There are 9 crystals of space group P2_1/c to choose from. The target is a transverse speed of sound of 1.474 km/s, with a tolerance of 0.090 km/s. The candidates are calculated one after another with SevenNet-l3i5 in SevenNet 0.13.0. Earlier calculations provide the mean nearest-neighbour distance of all candidates. These values are listed below.

| candidate | mean nearest-neighbour distance (Å) |
|---|---|
| Ca2TaBiO6 | 2.122 |
| ZnP4 | 2.263 |
| NaBO2 | 1.596 |
| CoAuSe4 | 2.429 |
| Ba2As2O5 | 2.003 |
| YNbO4 | 2.039 |
| CoAgSb4 | 2.582 |
| ZrO2 | 2.112 |
| LuYAl2O6 | 1.856 |

The choice of candidate follows earlier results. For crystals of space group P2_1/c, the transverse speed of sound mostly falls as the mean nearest-neighbour distance rises.

First, ZnP4 is calculated. The result is 2.528 km/s. This result is too high. So the next candidate should have a larger mean nearest-neighbour distance. I chose CoAgSb4, with a mean nearest-neighbour distance of 2.582 Å. It gives 1.436 km/s. The target of 1.474 km/s is met within the tolerance. The search over crystals took two runs.